We want to find, among 16 crystals of four elements, one with a formation energy of -1.148 eV/atom give or take 0.100 eV/atom. Each candidate is calculated in turn using VASP with r2SCAN. Here is the mean nearest-neighbour distance for each candidate, as found in earlier calculations.

| candidate | structure | mean nearest-neighbour distance (Å) |
|---|---|---|
| SrPdS2O | Cmcm | 2.2394 |
| InNiAg2Au | R3m | 2.7336 |
| Ti2SnPb3O9 | P4mm | 2.0562 |
| Al3Ga3Sb4As2 | Pm | 2.5583 |
| Mg2AlCuS4 | I-42m | 2.3163 |
| La3YZr4O14 | R-3m | 2.1510 |
| Na2Cu2TeSe | P4mm | 2.7331 |
| Mg3Zn2CdTe6 | P31m | 2.7138 |
| Al3GaAs3P | Pm | 2.4127 |
| CsRb3Au7Sn2 | R3m | 2.9478 |
| Co3Pd2RuSi3 | Amm2 | 2.3362 |
| ZnPbSbAs | I2_12_12_1 | 2.5907 |
| Rb2ZnCoCl6 | P-3m1 | 2.6523 |
| Ba3ZrTi2O9 | Amm2 | 2.1071 |
| NbPdW2Si5 | Cm | 2.5798 |
| Sr2ZrTiO6 | Pmm2 | 2.0951 |

In earlier results for crystals of four elements, the formation energy was mostly higher where the mean nearest-neighbour distance was larger. We use that to pick the next candidate. We start with Mg3Zn2CdTe6, which gives -0.799 eV/atom. Too high, so we pick a candidate with a smaller mean nearest-neighbour distance. ZnPbSbAs has 2.5907 Å and gives -0.059 eV/atom. The result for ZnPbSbAs moved away from the target, against the rule of thumb, so mean nearest-neighbour distance is clearly not the only thing that matters. We need to come down, so we try Co3Pd2RuSi3, whose mean nearest-neighbour distance of 2.3362 Å is smaller. The calculation gives -0.430 eV/atom. Above target. Going to a smaller mean nearest-neighbour distance, we calculate SrPdS2O (2.2394 Å) and get -1.152 eV/atom. This is the crystal we were looking for, and the search ends here.